Target: mean nearest-neighbour distance of Pt3Se4S2 (single layer) equal to 2.4281 Å (tolerance 0.0040 Å). Varied: share of Se replaced by Te. Method: PBEsol, VASP. Runs exist for 0, 25, 50, 75 and 100 % only. Other settings are not covered.

Run 1: 75 %, result 2.4849 Å. Since the result exceeds the target and one run cannot show the trend, 25 % is tried next. Result: 2.4441 Å. The last two runs, joined by a straight line, give an estimate of 5 %. At 0 %, the nearest setting available, the result is 2.4274 Å. The result matches 2.4281 Å within the tolerance. The search ends after three runs.